Among 11 crystals of three elements, we seek one with a Young's modulus of 135.18 GPa within 7.00 GPa. The Young's modulus is calculated for one candidate at a time with PBEsol in the unnamed plane-wave code.

The following table gives the volume per atom of the candidates, taken from previous calculations.

```
candidate         structure  volume per atom (Å³)
InAu2Sn               P-6m2                 22.03
TiTaSi4                F222                 14.05
BaTiS3     cubic perovskite                 21.51
Al4SbAs3              Pm-3m                 19.42
Zn2CdO3              Cmc2_1                 13.03
In3AsN2               I-4m2                 19.06
Al4CuMo              I4/mmm                 17.34
Al3AsN2               I-4m2                 13.68
Lu3NbO7                Cmcm                 12.31
ZnBe6Ni                R-3m                  8.78
MgCd2O3                P3m1                 14.71
```

Among crystals of three elements, previous calculations indicate that a larger volume per atom generally accompanies a lower Young's modulus, and the selection is made accordingly. The initial candidate, MgCd2O3, returns a Young's modulus of 58.47 GPa. With the result too low, Lu3NbO7 is selected for its smaller volume per atom (12.31 Å³). Its calculated value is 225.72 GPa. A linear estimate places the target at a volume per atom of about 13.61 Å³. Among the candidates still available, Al3AsN2 (13.68 Å³) lies nearest and returns 134.17 GPa. This crystal is therefore the one sought, and the search ends after three runs.